### Crystals of space group C2/m and their formation energies: finding a match

Let's find which of 10 crystals of space group C2/m reaches a formation energy of -0.536 eV/atom, within 0.070 eV/atom. The formation energy of each candidate comes from PET-OMAD-S in UPET, one at a time.

We can start from what earlier calculations tell us, namely the mean nearest-neighbour distance of each candidate:

```
candidate,mean nearest-neighbour distance (Å)
Sc3InN4,2.214
K4AlAgSn2,3.143
HfNb2C3,2.231
In2Au3Sb,2.832
Au3BiTe4,2.804
Cd5Te3Se2,2.843
WP2,2.381
TaReSi4,2.616
ZrHf5N6,2.233
Hf3CN2,2.247
```

We can lean on what is known for crystals of space group C2/m. There, those with a larger mean nearest-neighbour distance have mostly shown a higher formation energy, and this guides the choice. Let's begin with Cd5Te3Se2. Its formation energy is -0.331 eV/atom. We're over the target, so the next candidate should have a smaller mean nearest-neighbour distance. Au3BiTe4 has 2.804 Å, and it comes out at -0.063 eV/atom. The rule of thumb doesn't hold for Au3BiTe4: the result got further from the target, so other things matter besides the mean nearest-neighbour distance. Since that's too high, we look for a smaller mean nearest-neighbour distance. For TaReSi4 the mean nearest-neighbour distance is 2.616 Å, and the result is -0.461 eV/atom. The value is above the target, so we move to Hf3CN2, with its smaller mean nearest-neighbour distance of 2.247 Å. It gives -1.695 eV/atom. We're under the target, so the next candidate should have a larger mean nearest-neighbour distance. WP2 has 2.381 Å, and it comes out at -0.488 eV/atom. This result falls within the tolerance, which makes this crystal the one being looked for.